For MgO (rock salt), the question is which share of Mg replaced by Nb gives a gap between filled and empty levels of 1.631 eV within 0.040 eV. Each run is an MGGAC calculation in VASP 6.6.1. All crystal structures are those relaxed with HSE06 before the present runs. The entries for this crystal cover 0, 3.7, 6.25 and 12.5 % and no other settings.

At 0 %, the starting point, the result is 6.172 eV.

A value above the target at the end of the range leaves only one direction open. The run with 6.25 % comes next and gives 1.634 eV.

This value is close enough to 1.631 eV, so no further runs are needed. Total: two runs.